At which biaxial strain in the (0001) plane does the mean nearest-neighbour distance of Co2NiCu2 (R3m) come to 2.426 Å, within 0.001 Å? We answer this with PBEsol calculations in VASP 6.6.1. We can run the calculation at -1.5, -1, -0.5 and 0 %, and at no other setting.

First run: at 0 %, the value is 2.437 Å. The value so far is too high. We know that stretching a crystal usually moves its atoms apart. The next setting is therefore -0.5 %. It gives 2.433 Å. A straight line through the last two runs reaches the target at about -1.37 %. The nearest available setting is -1.5 %. It gives 2.419 Å. A linear estimate puts the target at about -1.00 %. The closest setting we can use is -1 %. This yields 2.426 Å. The target of 2.426 Å is met within the tolerance. The search stops here.